Here we have 12 films that contain manganese, and we want the one whose maximum atomic spin moment is 3.2 μB, give or take 0.1 μB. The maximum atomic spin moment of each candidate gets calculated with LDA in GPAW 26.7.0, one after the other.

The table below lists the mean nearest-neighbour distance of each candidate, known from earlier calculations.

```
candidate	crystal structure	film	mean nearest-neighbour distance (Å)
MnSe(001)	rock salt	7.7 Å	2.5219
Mn3Ga(0001)	P6_3/mmc	6.1 Å	2.3538
Mn3P2Te(100)	–	8 Å, Te at the surface	2.3011
MnFe3B2(110)	Fmm2	3.5 Å	1.9735
MnAl2Ni(110)	P4/mmm	3.9 Å	2.4198
TaMnGe4(100)	C2/m	12.2 Å	2.5486
MnPt3(111)	Cu3Au type	8.9 Å	2.6694
Li2Mn(0001)	–	15 Å, Mn at the surface	2.8052
MnPdGe(10-10)	P-62m	10.0 Å	2.5039
MnCrGa2(110)	Heusler	8.2 Å	2.5149
MnGaSn(100)	P4/nmm	4.0 Å	2.5187
Mn3BP2(100)	–	8 Å, B at the surface	2.1143
```

Because earlier results for films that contain manganese show a larger mean nearest-neighbour distance mostly paired with a larger maximum atomic spin moment, the mean nearest-neighbour distance guides which candidate to try. The first candidate is MnSe(001), and it gives 3.8 μB. The value is too high. A crystal with a smaller mean nearest-neighbour distance is taken next, MnAl2Ni(110) (2.4198 Å), and gives 2.1 μB. From a straight line through the last two results, we'd want a mean nearest-neighbour distance around 2.4859 Å. That points to MnPdGe(10-10) (2.5039 Å), with a result of 3.2 μB. So the search is over, since this crystal is the one being looked for.